At which strain along [111] under uniaxial stress does the volume per atom of Mg3ZnO4 (Pm-3m) come to 9.57 Å³, within 0.01 Å³? We answer this with PBE calculations in VASP. Only the following settings can be computed: -4.5, -3, -1.5 and 0 %.

A run at −4.5 % comes first. It returns 9.49 Å³.

The value so far is too low. We know that stretching a crystal usually gives it more volume. The next setting is therefore −3 %. It gives 9.57 Å³.

This is within the tolerance. The search ends.